This section searches 15 crystals of space group R-3m that contain carbon for a crystal with a density of 12.833 g/cm³, allowing a deviation of 0.300 g/cm³. Calculations with PET-OMat-S in UPET are carried out for one candidate after another.

The mean atomic mass of each candidate is already known and is listed in the table below.

```
candidate   mean atomic mass (u)
Hf2Ti2CrC5                    56
Si3C2                         22
HgCN2                         60
Ti4C3N                        30
Ti2CrWC4                      47
ZrTa6C7                       90
WMoC2                         76
HfNb4C5                       61
NbAlC2                        36
Ti2CN                         30
Zr2SiC                        56
Zr4CN3                        52
Ta2AlC                       100
ZrHf4C5                       87
Ta4CrC5                       84
```

In earlier results for crystals of space group R-3m that contain carbon, those with a higher mean atomic mass mostly had a higher density. The search relies on this trend when choosing candidates. The search begins with Hf2Ti2CrC5, and the calculation gives 8.677 g/cm³. The value falls short of the target. The next choice is ZrTa6C7, which has a higher mean atomic mass of 90 u, and the calculation gives 13.067 g/cm³. Since this result is within the tolerance of the target value, the search among the candidates is complete.